## Screening sheets that contain tellurium for a given energy above the bulk

Which of 8 sheets that contain tellurium has an energy above the bulk of 0.16 J/m², within 0.01 J/m²? We answer this by calculating the energy above the bulk of one candidate after another with LDA in GPAW.

The following table lists the mean nearest-neighbour distance of the candidates, taken from earlier calculations.

```
candidate           form  mean nearest-neighbour distance (Å)
ZrTe2       single layer                                2.854
Bi2Te3          2 layers                                3.062
GaInTeSe        2 layers                                2.594
Cr2SiGeTe6      2 layers                                2.528
BiSbTe2S        2 layers                                2.896
HfTeSe          2 layers                                2.697
BiSbTe3     single layer                                3.011
TaTeS           3 layers                                2.546
```

Among sheets that contain tellurium, a larger mean nearest-neighbour distance mostly goes with a higher energy above the bulk, according to earlier results. The search uses this trend.

The calculation begins with BiSbTe3 and yields 0.32 J/m². This is above the target, so a crystal with a smaller mean nearest-neighbour distance is next: GaInTeSe, with 2.594 Å. It gives 0.16 J/m². It is the crystal that was looked for, and the search ends here.